# Finding the share of I replaced by Se that gives BaI2 (P-62m) a chosen gap between filled and empty levels

At what share of I replaced by Se does the gap between filled and empty levels of BaI2 (P-62m) reach 0.610 eV, to within 0.040 eV? We answer this with calculations using PBE in Quantum ESPRESSO. The choice is restricted to 0, 5.56, 8.33 and 16.67 %, since these are the only settings at which a run can be made.

We begin at 0 % and obtain 3.083 eV. An extreme setting was used first, and it produced a value above what we want. The search can only go one way from there. The next run, with 8.33 %, gives 0.617 eV. This meets the tolerance, and no further runs are needed.